Using UPET 0.3.1 with PET-MAD-S 1.6, runs at several settings were made to find the share of Nb replaced by Ta at which the density of NbVN2 (P3m1) is 5.922 g/cm³, within 0.200 g/cm³. Only the settings 0, 33.3, 66.7 and 100 % were available for the runs.

The first run, at 66.7 %, gives 8.144 g/cm³. This value is higher than the target, and to find out which way to go a second run was made at 33.3 %, which gives 7.088 g/cm³. The last step went in the right direction but not far enough, so the next run was made further on at 0 %, which gives 6.035 g/cm³. The run at 0 % gives 6.035 g/cm³, which meets the target of 5.922 g/cm³, so the search ends after three runs.